**Finding the strain along [11-20] under uniaxial stress that gives Ti2Nb3CrN6 (P3m1) a chosen density**

The question here is at which strain along [11-20] under uniaxial stress the density of Ti2Nb3CrN6 (P3m1) comes within 0.006 g/cm³ of 7.259 g/cm³. I answered it with PBEsol calculations in VASP 6.6.1. Only the settings -2, -1, 0, +1 and +2 % are open to calculation here.

I started at -2 %, which gives 7.298 g/cm³. So far the value is too high. Since stretching a crystal usually lowers its density, I moved to 0 %, which gives 7.242 g/cm³. A straight line through the last two runs reaches the target at about -0.6 %. The nearest setting available is -1 %, which gives 7.271 g/cm³. Between the adjacent settings -1 % and 0 %, the results bracket 7.259 g/cm³, but both miss it by more than the tolerance. The closest is -1 %, which gives 7.271 g/cm³. Interpolating linearly, I would expect 7.259 g/cm³ at about -0.6 %.

The runs described above are listed below in chronological order.

```
strain (%)	density (g/cm³)
-2	7.298
0	7.242
-1	7.271
```